For Zn2CdHgS4 (P3m1), the density depends on the biaxial strain in the (0001) plane. The aim is a density of 5.342 g/cm³, within 0.010 g/cm³. We calculate it with Stillinger-Weber in LAMMPS 22 Jul 2025. Runs are possible at -2, -1, 0, +1 and +2 %, and at no other setting.

A first calculation at +1 % yields 5.278 g/cm³.

The current value is too low. We recall that stretching a crystal usually lowers its density. This points to 0 % as the next setting, and the calculation gives 5.339 g/cm³. The target of 5.342 g/cm³ is thus met. The search required two runs.